This search asks at which biaxial strain in the (001) plane the mean nearest-neighbour distance of SiGe3 (P-4m2) reaches 2.4531 Å, within 0.0030 Å. r2SCAN calculations in VASP answer it. Runs exist only at the following settings: -3, -1.5, 0, +1.5 and +3 %.

A first run at 0 % returns 2.4185 Å. The value so far is too low. Since stretching a crystal usually moves its atoms apart, the search moves to +3 %, which gives 2.4513 Å. This value falls within the tolerance of the target, so the search ends here after two runs.